# ScInN2 (P3m1): finding the right share of In replaced by Ga for a target density

We want the density of ScInN2 (P3m1) at 4.5 g/cm³, within 0.1 g/cm³, and need the share of In replaced by Ga that gets us there. Method: PBE, program: Quantum ESPRESSO. The available settings are limited to 0, 33.3, 66.7 and 100 %, and the answer must be sought among these.

Run 1 at 33.3 % gives 5.0 g/cm³. Too high so far. To see which direction helps, a second run at 66.7 %: 4.8 g/cm³. The last step helped but didn't reach the target. Next, 100 %, with 4.5 g/cm³. That is within the tolerance, so the search stops here after three runs.